Finding the pressure at which MgV2O6 (C2/m) reaches a wanted volume per atom

This search targets a volume per atom of 10.5 Å³ (within 0.1 Å³) for MgV2O6 (C2/m), varying the pressure. All runs use PET-MAD-S 1.6 in UPET 0.3.1. Runs can be performed at 0, 2, 4 and 8 GPa, but not at any intermediate setting.

At 0 GPa, the first result is 13.3 Å³. So far the value is too high. We know that pressure lowers the volume per atom, so the search continues with 2 GPa and obtains 10.8 Å³. Going further in the same direction, to 8 GPa, yields 10.3 Å³. The last two runs suggest, on a straight line, a setting of about 5.6 GPa. We use 4 GPa and get 10.6 Å³. The result falls within the tolerance, and no further runs are needed.